### Matching a wanted density among crystals of space group R-3m that contain chlorine

The task: find, among 10 crystals of space group R-3m that contain chlorine, a crystal whose density comes within 0.060 g/cm³ of 3.262 g/cm³. CP2K 2026.2 computes one candidate after the other with PBEsol.

The following table gives the known mean atomic mass of each candidate.

| candidate | mean atomic mass (u) |
|---|---|
| Cs4ZrGeCl12 | 62 |
| Ba2NCl | 81 |
| CaPbCl4 | 65 |
| Cu2H3ClO3 | 24 |
| BaCdCl2F2 | 60 |
| Cs4GaPCl12 | 59 |
| Cs4VGaCl12 | 60 |
| Cs4TaGaCl12 | 67 |
| BaHgCl2F2 | 74 |
| Cs4NbGaCl12 | 62 |

In earlier results for crystals of space group R-3m that contain chlorine, candidates whose mean atomic mass is higher mostly have a density that is higher. This guides which one the search tries. Cs4NbGaCl12 goes first, with a density of 3.420 g/cm³. To bring the value down, we try Cs4GaPCl12, with a mean atomic mass of 59 u, which is lower. It returns 3.288 g/cm³. The result meets the target of 3.262 g/cm³, so this crystal is the answer.